My aim in this section is to find the pressure at which CaS (rock salt) attains an elastic constant C11 of 149.0 GPa, to within 2.0 GPa. The calculations were done with PBEsol, using Quantum ESPRESSO. Calculations are available only at the following settings: 0, 1, 2 and 4 GPa.

At 0 GPa, the starting point, the result is 139.2 GPa. I began at one end of the range of settings, and the result there was too low. All remaining candidates lie on the opposite side, so the second run uses 2 GPa. It gives 159.8 GPa.

A linear estimate from the last two results places the target near 1.0 GPa. I therefore ran at 1 GPa, the closest setting available, which gives 149.6 GPa. That is close enough to 149.0 GPa, and the search is complete.

The following table gathers the runs described above in the order in which they were made.

| pressure (GPa) | C11 (GPa) |
|---|---|
| 0 | 139.2 |
| 2 | 159.8 |
| 1 | 149.6 |